We want to find the biaxial strain in the (0001) plane at which Ga2In2Se3S (P3m1) has a band gap of 0.456 eV, with a tolerance of 0.010 eV. To do this, we run optB88-vdW calculations in VASP 6.6.1 at several settings. Keep in mind that a different method, PBE+D3(BJ), was used to relax the crystal structures before these calculations were done. The calculations can only be run at the following settings: -1.5, -1, -0.5 and 0 %.

Our first calculation is at -1.5 %. The result is 0.647 eV. With the starting setting at one extreme and its result too high, the remaining options all lay in one direction. Following that direction, -0.5 % was run next and gave 0.451 eV. This meets the target within the tolerance, and the search stops here. All together, two runs were made.